Control of the band gap of InSe (P6_3/mmc) through the biaxial strain in the (0001) plane

The question here is at which biaxial strain in the (0001) plane the band gap of InSe (P6_3/mmc) reaches 1.450 eV, within 0.040 eV. I answered it with PBEsol0 calculations in PySCF. All structures had first been relaxed using r2SCAN+D3(BJ). Only a fixed set of settings could be run, namely -2, -1, 0, +1 and +2 %.

A first run at 0 % resulted in 1.659 eV. Too high a value and no indication of direction led to a second run, at -1 %, which yielded 1.873 eV.

According to a linear estimate, the target lies at about +1.0 %. The run at +1 %, as close to this as the settings allow, gave 1.450 eV. This is within the tolerance, so the search ended there after three runs.